At which pressure does the volume per atom of TiSiC2 (P6_3mc) reach 10.84 Å³, within 0.03 Å³? We answer this with LDA calculations in Quantum ESPRESSO 7.5. Calculations are available only at 0, 4, 8 and 12 GPa.

The run at 0 GPa returns 11.29 Å³. With the value too high, the next step follows from physics: pressure lowers the volume per atom. Hence 4 GPa, giving 11.06 Å³.

The linear estimate is about 7.8 GPa. Its nearest available setting, 8 GPa, returns 10.85 Å³. This is within tolerance of the target, and no further runs are needed.